Using SCAN in VASP, we search for the pressure at which the band gap of LuAl2BiO6 (P4/mmm) equals 3.019 eV within 0.010 eV. The structures used here come from an earlier relaxation with PBE. In this exercise, calculations are limited to 0, 2.5, 5, 7.5 and 10 GPa.

The calculation at 2.5 GPa comes out at 3.094 eV.

Too high so far. Since one run says nothing about the direction, we add a run at 0 GPa. It gives 3.023 eV.

That is close enough to the target of 3.019 eV, and we stop after two runs.